### Selecting from crystals that contain indium by formation energy

The candidates are 10 crystals that contain indium. The goal is a formation energy of -2.58 eV/atom, within 0.06 eV/atom. Each candidate is calculated separately with PBE in the unnamed code.

Earlier calculations give the volume per atom for every candidate. They are listed below.

```
candidate,structure,volume per atom (Å³)
Mg2Al3InO8,Cm,10.73
Ga2InAs2P,Imm2,24.52
Sc2AlGaInN5,Cm,10.99
AlGa4In3P8,Pm,22.84
GaInO3,R-3c,11.20
Sc2InN3,C2/m,12.00
InAu2Sb2,I4/mmm,26.74
GaIn3O6,R32,12.43
GaInCdO4,Imma,13.11
In4Ni6CuPd,Pmm2,16.51
```

Earlier results cover crystals that contain indium. They show that a larger volume per atom mostly comes with a higher formation energy. The workflow uses this to pick candidates.

AlGa4In3P8 is calculated first. It gives -0.37 eV/atom.

The value exceeds the target. A crystal with a smaller volume per atom is chosen next: Mg2Al3InO8, at 10.73 Å³. It gives -2.58 eV/atom.

This crystal meets the tolerance. The search among candidates is complete.